Finding a target shear modulus among crystals of space group Cm

The question is which of 10 crystals of space group Cm comes within 2.0 GPa of a shear modulus of 73.9 GPa. Calculations with SevenNet-l3i5 in SevenNet check one candidate at a time. The volume per atom of each candidate is known from earlier calculations and appears below.

| candidate | volume per atom (Å³) |
|---|---|
| GaIn5Sb4AsP | 32.4 |
| YScGaN3 | 14.4 |
| Hg4TeSeS2 | 30.3 |
| Fe3Co3Ni4Pd2 | 11.6 |
| Ca2MgCd2HgO6 | 15.8 |
| Al7SbAs2P4 | 22.7 |
| TaReAs3 | 18.0 |
| MgZnSi2GeO8 | 11.1 |
| GdGa2InO6 | 13.0 |
| NaLiY2Te4 | 30.7 |

For crystals of space group Cm, earlier results link a larger volume per atom to a lower shear modulus in most cases. The search uses this to pick candidates. The first candidate is Hg4TeSeS2, with a shear modulus of 9.7 GPa. The result stays under the target. The next candidate, Fe3Co3Ni4Pd2, has a smaller volume per atom (11.6 Å³) and gives 73.1 GPa. The value falls within the tolerance, which makes this the crystal the search looks for.